SnSb2Te4 (R-3m): adjusting pressure to reach a given density

At what pressure does the density of SnSb2Te4 (R-3m) reach 6.964 g/cm³, within 0.040 g/cm³? We answer this with rev-vdW-DF2 calculations in VASP 6.6.1. Calculations can only be run at the following settings: 0, 1.5, 3, 4.5 and 6 GPa.

The first run, at 0 GPa, gives 6.350 g/cm³. The value so far is too low. Since pressure raises the density, the next run uses 3 GPa, which gives 6.775 g/cm³. From the last two runs, a linear estimate gives roughly 4.3 GPa. The run at 4.5 GPa, the closest available, yields 6.946 g/cm³. This is close enough to 6.964 g/cm³, and the search ends after three runs.